Calculations with SevenNet-0, carried out in SevenNet, were used to determine the pressure at which the lattice parameter a of Fe2CoNi3Pt2 (Pmmm) equals 3.6220 Å within 0.0020 Å. The search is restricted to the computed settings, namely 0, 4, 8 and 16 GPa.

The first run, at 0 GPa, gives 3.6625 Å. As pressure usually shortens the lattice parameters, and the value obtained so far was too high, the search continued with 4 GPa. The result was 3.6531 Å.

A linear estimate from the last two results places the target near 17.2 GPa. The closest setting, 16 GPa, gives 3.6217 Å. The result is close enough to 3.6220 Å, so no further runs are needed. The search took three runs.